At which pressure does AlGaIn2O6 (R3) have a lattice parameter a of 5.1759 Å, to within 0.0030 Å? Calculations with PBEsol in VASP are used to answer this. Runs are possible only at the following settings: 0, 2, 4, 6 and 8 GPa.

At 4 GPa, the first result is 5.1479 Å.
So far the result is too low. It is known that pressure usually shortens the lattice parameters. Following this, the search moves to 2 GPa and obtains 5.1622 Å.
Following a linear estimate from the last two results, the target lies near 0.1 GPa, so the next run is at 0 GPa. It gives 5.1771 Å.
With this result inside the tolerance, no further runs are needed.